This section finds the biaxial strain in the (001) plane at which HfSiC2 (P-4m2) has a density of 7.534 g/cm³, within 0.020 g/cm³. The runs use PBEsol in Quantum ESPRESSO 7.5. Runs are available only at -2, -1, 0, +1 and +2 %.

The first setting is +1 %. It gives 7.288 g/cm³. The next run uses -1 % and gives 7.445 g/cm³. This choice follows from the last result, which was too low, and from the fact that stretching a crystal usually lowers its density. A linear estimate from the last two runs puts the target near -2.1 %. The closest available setting is -2 %, which gives 7.533 g/cm³. This is within the tolerance. The search ends here.